# Screening crystals of space group P4/mmm by mean nearest-neighbour distance

Among 9 crystals of space group P4/mmm, we want one whose mean nearest-neighbour distance is 2.13 Å, within 0.03 Å. The mean nearest-neighbour distance is calculated for each candidate in turn, with PBEsol in VASP.

Each candidate's mean atomic mass is known beforehand and is listed here.

| candidate | mean atomic mass (u) |
|---|---|
| BaHfTi2O6 | 50.8 |
| In3ClO4 | 55.5 |
| InBiH6 | 41.2 |
| SrZnF4 | 38.2 |
| KLaSn2S6 | 60.8 |
| K2CdPbCl6 | 61.1 |
| Cs2InCuBr6 | 92.4 |
| ScAlSb2 | 78.9 |
| TaNbNi2 | 97.8 |

Within crystals of space group P4/mmm, the mean nearest-neighbour distance is mostly larger when the mean atomic mass is higher, based on earlier results. We lean on that here. For the first candidate, InBiH6, the mean nearest-neighbour distance is 1.96 Å. That is too low, so we move to a crystal with a higher mean atomic mass: BaHfTi2O6, at 50.8 u. It gives 2.06 Å. The straight line through the two most recent results hits the target at about 57.5 u in mean atomic mass. Nearest remaining is In3ClO4, at 55.5 u, giving 2.28 Å. Closing note on this search. The results so far, read together with the guiding rule, put the mean atomic mass of the wanted crystal between 50.8 u and 55.5 u. Among the candidates not yet tried, none has a mean atomic mass in that range. Nearest so far: 2.06 Å, for BaHfTi2O6.